### Search over share of Pb replaced by Na for the distance to the site's neighbours of PbSe (rock salt)

At which share of Pb replaced by Na does the distance to the site's neighbours of PbSe (rock salt) reach 3.030 Å, within 0.003 Å? Calculations with r2SCAN+rVV10 in the unnamed plane-wave code answer this. Values are available at 0, 3.7, 6.25 and 12.5 %. Other settings have no entries.

First run: at 12.5 %, 3.008 Å.

The first result, from an end setting, was too low. Settings on one side are all that is left. We try 6.25 % next. The result is 3.032 Å. That is within the tolerance. In total the search took two runs.